There are 13 point defects in crystals that contain indium to choose from. We look for one with a maximum gap near the Fermi level of 1.33 eV, within 0.08 eV, calculating one candidate at a time with PBE in VASP. Previous calculations supply the distance to the site's neighbours for all candidates. They are listed below.

```
candidate  crystal structure                      defect  mean distance to neighbours (Å)
Ga5In2P7                 R3m                    6.67% Zn                             2.40
AlIn2AsP2               P3m1  Se-doped, cell of 24 atoms                             2.71
AlGa2InO6                 R3  Mg-doped, cell of 40 atoms                             2.10
InBO3                   R-3c                      25% Si                             1.60
GaInO3                   R32                     16.7% H                             1.89
GaInAsP                  R3m   C-doped, cell of 28 atoms                             2.17
InOF                    Fddd  Sn-doped, cell of 24 atoms                             2.13
InBr                    Cmcm  Hg-doped, cell of 24 atoms                             3.36
AlInO3                   R32  Cd-doped, cell of 40 atoms                             2.30
AlGaInP3                P3m1  Sn-doped, cell of 24 atoms                             2.54
AlGaIn2O6              P-6m2  Hg-doped, cell of 30 atoms                             2.33
Ga2InAsP2              I-4m2  Ge-doped, cell of 30 atoms                             2.45
YGa6InN8               P-42m  Zn-doped, cell of 32 atoms                             2.07
```

Among point defects in crystals that contain indium, a larger distance to the site's neighbours has in earlier results mostly gone together with a smaller maximum gap near the Fermi level. The search draws on this tendency. For Se-doped AlIn2AsP2, the first candidate, the calculation yields 0.25 eV. The value lies below the target. A smaller distance to the site's neighbours is called for, and Zn-doped YGa6InN8, at 2.07 Å, gives 1.02 eV. By a linear estimate from the last two results, the target corresponds to a distance to the site's neighbours near 1.81 Å. The closest remaining candidate is GaInO3 with 16.7% H (1.89 Å), which yields 2.26 eV. The rule that guided the search, together with the results obtained, points to a distance to the site's neighbours between 1.89 Å and 2.07 Å. No candidate that remains untried has a distance to the site's neighbours in this range. The search therefore ends here without a result. Of the crystals computed, Zn-doped YGa6InN8 came closest, with 1.02 eV.